Screening the mean nearest-neighbour distance of crystals of two elements

The search covers 12 crystals of two elements, looking for a mean nearest-neighbour distance of 1.911 Å with a tolerance of 0.050 Å. Each candidate is calculated separately with r2SCAN+rVV10 in VASP 6.6.1. The search can draw on the mean atomic mass, which is known for every candidate:

| candidate | structure | mean atomic mass (u) |
|---|---|---|
| AgAu | P4/mmm | 152.4 |
| IrO2 | I4_1/amd | 74.7 |
| Al2Ru | antifluorite | 51.7 |
| CdCu | CsCl type | 88.0 |
| LuTl3 | Cu3Au type | 197.0 |
| Ni3Sn | Cu3Au type | 73.7 |
| LaP | rock salt | 84.9 |
| RuSe2 | Pnnm | 86.3 |
| HS | zinc blende | 16.5 |
| PdS2 | CdI2 type | 56.8 |
| EuTe | rock salt | 139.8 |
| BiBr3 | P-31m | 112.2 |

For crystals of two elements, earlier results link a higher mean atomic mass with a larger mean nearest-neighbour distance in most cases, which indicates where to look next. First, LuTl3 is calculated, giving a mean nearest-neighbour distance of 3.298 Å. The next candidate, PdS2, has a lower mean atomic mass of 56.8 u, chosen because the last result was too high. Its result is 2.395 Å. This is too high, so a crystal with a lower mean atomic mass is next: HS, with 16.5 u. It gives 1.897 Å. This is the crystal that matches 1.911 Å, found after three runs.